The goal is a density of states near the Fermi level of 0.157 states/eV per atom for In2SbP (R3m), within 0.009 states/eV per atom. We change the share of In replaced by Cd and calculate the density of states near the Fermi level with r2SCAN, using the unnamed plane-wave code. The available settings are 0, 7.14, 12.5 and 25 %. No other values can be used.

At 25 %, the first run gives 0.215 states/eV per atom.

The first run used the setting at one end of the range, and its value is too high. Only settings on one side are left. The next run uses 12.5 %. It gives 0.163 states/eV per atom. This is close enough to 0.157 states/eV per atom. We stop after two runs.